# Selecting among bismuth-doped crystals by change in volume per atom

Calculations with PBEsol in the unnamed plane-wave code are run on one candidate at a time to find which of 11 bismuth-doped crystals has a change in volume per atom of 2.72 %, within 0.10 %.

Earlier calculations give the distance to the site's neighbours of each candidate, and these values are listed in the following table.

| candidate | crystal structure | defect | mean distance to neighbours (Å) |
|---|---|---|---|
| ZrCo2Si2 | I4/mmm | Bi-doped, cell of 25 atoms | 2.99 |
| CuSn2Sb3 | Cc | Bi-doped, cell of 36 atoms | 2.99 |
| CaRu4Sn6 | I-42m | Bi-doped, cell of 33 atoms | 2.69 |
| Co3Ni2Si10 | C2/m | Bi-doped, cell of 45 atoms | 2.48 |
| Si7Sn3 | R3m | Bi-doped, cell of 40 atoms | 2.68 |
| Ba3ZrHf2O9 | P4/mmm | Bi-doped, cell of 30 atoms | 2.22 |
| Al2CuAgTe4 | I-4 | Bi-doped, cell of 32 atoms | 2.70 |
| TiNi4SiO8 | F-43m | Bi-doped, cell of 28 atoms | 2.30 |
| SrSnS3 | Pnma | Bi-doped, cell of 40 atoms | 2.73 |
| Si3GeO8 | Immm | Bi-doped, cell of 48 atoms | 2.10 |
| SiGe | R-3m | Bi-doped, cell of 28 atoms | 2.67 |

Earlier results for bismuth-doped crystals show that those with a larger distance to the site's neighbours mostly have a smaller change in volume per atom, and this guided the choice of candidates.

A first calculation, for Bi-doped Si3GeO8, returns 4.10 %. That result is too high, so the next candidate is a crystal with a larger distance to the site's neighbours: Bi-doped TiNi4SiO8, whose distance to the site's neighbours is 2.30 Å. It gives 6.76 %. With Bi-doped TiNi4SiO8, the result moved the wrong way despite the rule of thumb, so other factors besides the distance to the site's neighbours play a part. The search is continued. Since the value lies above the target, the search moves to a larger distance to the site's neighbours and takes Bi-doped ZrCo2Si2 (2.99 Å), which yields 2.65 %. That result matches the target of 2.72 %, so this crystal is the one that was sought.